Tuning the density of TiTaO4 (Cmmm) by varying the biaxial strain in the (100) plane

A value of the biaxial strain in the (100) plane is looked for at which the density of TiTaO4 (Cmmm) lies within 0.020 g/cm³ of 7.253 g/cm³. The calculations are done in MACE with MACE-MPA-0. The choice of settings is limited, since a run can be set up only at -1.5, -0.75, 0, +0.75 and +1.5 %.

A value of 7.093 g/cm³ is found in the first run, which is made at 0 %.
The result obtained so far is too low. This can be corrected by using the fact that stretching a crystal usually lowers its density. On that basis -1.5 % is chosen, giving 7.259 g/cm³.
The required accuracy has been reached, and the search is finished with two runs.